At what pressure does the minimum direct gap of NaMgHBr2 (Pmmm) reach 6.084 eV, within 0.009 eV? Calculations with G0W0@PBE in ABINIT are used to answer this. All structures used here had first been relaxed with PBEsol. Runs can be performed only at 0, 0.5, 1, 1.5 and 2 GPa.

Starting at 0 GPa, one obtains 5.998 eV. The search began at the end of the range. That first value was too low. So the remaining settings all lie on one side. Next comes 1 GPa, which gives 6.090 eV. This falls within the tolerance of the target, so the search ends.